Finding the pressure that gives Li4SiSnP4 (Amm2) a set mean nearest-neighbour distance

The question is which pressure brings the mean nearest-neighbour distance of Li4SiSnP4 (Amm2) to 2.352 Å, within 0.006 Å. Each run uses PBEsol in GPAW. Available settings for runs: 0, 3, 6 and 12 GPa, and none in between.

The first run, at 0 GPa, gives 2.396 Å.

Because pressure usually brings the atoms closer together, a value that is too high points to 6 GPa. That setting gives 2.339 Å.

The results at 0 GPa and 6 GPa bracket the target. At 3 GPa, between them, the result is 2.368 Å.

No available setting hits 2.352 Å. The results for the neighbours 3 GPa and 6 GPa bracket it without either falling within tolerance. The best is 6 GPa at 2.339 Å. Linear interpolation estimates about 4.7 GPa.